The question addressed is which biaxial strain in the (001) plane brings the minimum direct gap of Al3SbAs2 (Imm2) to 1.73 eV, within 0.01 eV. Answers are obtained from HSE06@PBE calculations carried out in GPAW. Prior to these calculations, all structures were relaxed with PBEsol. Calculations are available only at the following settings: -2, -1, 0, +1 and +2 %.

Starting at 0 %, one obtains 1.67 eV. The result lies below the target. To establish which way to proceed, the calculation is repeated at −1 %, with the result 1.63 eV. This step went in the wrong direction, so the search turns to +2 %, on the opposite side. The result is 1.76 eV. A straight line through the last two results reaches the target at about +1.3 %. The nearest available setting, +1 %, gives 1.71 eV. The settings +1 % and +2 % are neighbours, and the target of 1.73 eV lies between their results, but neither result is within the tolerance. The closer of the two is +1 %, with 1.71 eV. A linear interpolation between them reaches the target at about +1.4 %.

The following table summarises all runs in the sequence in which they were performed.

| strain (%) | minimum direct gap (eV) |
|---|---|
| 0 | 1.67 |
| −1 | 1.63 |
| 2 | 1.76 |
| 1 | 1.71 |